The question is at which biaxial strain in the (010) plane the mean nearest-neighbour distance of Al3In5N8 (C2/m) reaches 2.1684 Å. A tolerance of 0.0009 Å is allowed. Calculations with r2SCAN in VASP answer it. Only the following settings can be computed: -0.5, 0, +0.5 and +1 %.

First run: at -0.5 %, the value is 2.1529 Å. The value so far is too low. We know that stretching a crystal usually moves its atoms apart. The next setting is therefore 0 %. It gives 2.1630 Å. Draw a straight line through the last two points. It meets the target near +0.27 %. At +0.5 %, the closest setting, we get 2.1688 Å. This is close enough. The search is complete after three runs.